Which of the crystals of three elements has the wanted Debye temperature

Search among 11 crystals of three elements for a Debye temperature of 305.90 K, tolerance 5.00 K. Each candidate run separately with EAM in LAMMPS 22 Jul 2025. The table lists the mean nearest-neighbour distance for each candidate. These values come from earlier calculations.

| candidate | mean nearest-neighbour distance (Å) |
|---|---|
| CoNiCu2 (Cmmm) | 2.52 |
| Co3AgW2 (R-3m) | 2.58 |
| NiCu2Ag (P4/mmm) | 2.65 |
| FeNi4Pd2 (C2/m) | 2.51 |
| CoNi6Cu (P4/mmm) | 2.49 |
| TiAlCu2 (P4/mmm) | 2.69 |
| CoNiPt2 (P3m1) | 2.52 |
| Ti2TaCo3 (Cm) | 2.61 |
| Fe3Ni4Pt (P4/mmm) | 2.48 |
| Co2NiCu2 (Immm) | 2.50 |
| Fe9CoPt2 (C2/m) | 2.45 |

For crystals of three elements, a larger mean nearest-neighbour distance mostly goes with a lower Debye temperature. That is from earlier results. We use it to pick the next candidate.

First calculation, Fe9CoPt2: 408.74 K.

Too high. Next comes Co3AgW2, whose mean nearest-neighbour distance is larger at 2.58 Å. Its result is 343.74 K.

From the last two results, a straight line points to a mean nearest-neighbour distance of about 2.66 Å. Ran NiCu2Ag (2.65 Å): 227.14 K.

Linear estimate: mean nearest-neighbour distance near 2.60 Å. Nearest remaining candidate is Ti2TaCo3, at 2.61 Å. Got 309.17 K.

The crystal we looked for is found. The search ends.